Which of 10 films that contain magnesium has an ionisation energy of 4.090 eV, within 0.070 eV? The ionisation energy is calculated with RPBE in SIESTA, one candidate at a time. Before these calculations, the structures had been relaxed with another method, PBEsol.

The table below lists the band gap of each candidate, taken from earlier calculations.

```
candidate         crystal structure    film  band gap (eV)
Mg5TeS4(11-20)                 R-3m   5.7 Å          0.195
LaMg2TaO6(11-20)                R-3  11.1 Å          3.931
MgCd3Se3S(11-20)                R3m  10.6 Å          1.930
MgGeN2(11-20)                  P3m1   9.6 Å          0.836
Sr2MgB2O6(100)                 C2/m   3.9 Å          3.067
MgZn3O4(010)                     Cm   6.5 Å          2.128
MgScGaO4(11-20)                 R3m   6.6 Å          3.448
MgS(10-10)                   P6_3mc   3.5 Å          3.861
MgZn3S4(11-20)                 P3m1   5.7 Å          3.412
Mg5ZnO6(100)                   C2/m   6.3 Å          3.384
```

To choose among the candidates, we use what earlier results for films that contain magnesium show: a larger band gap mostly comes with a higher ionisation energy.

1. First calculated is Mg5TeS4(11-20), and the result is 3.977 eV.
2. Because this is too low, we try MgCd3Se3S(11-20), which has a larger band gap (1.930 eV), and obtain 5.770 eV.
3. That is too high, so the next candidate has a smaller band gap: MgGeN2(11-20), with 0.836 eV. It gives 4.429 eV.

After three runs, the search ends without a match. The results so far and the rule that guided the search place the wanted crystal at a band gap between 0.195 eV and 0.836 eV, yet none of the untried candidates falls in that range. The closest result was that of Mg5TeS4(11-20), at 3.977 eV.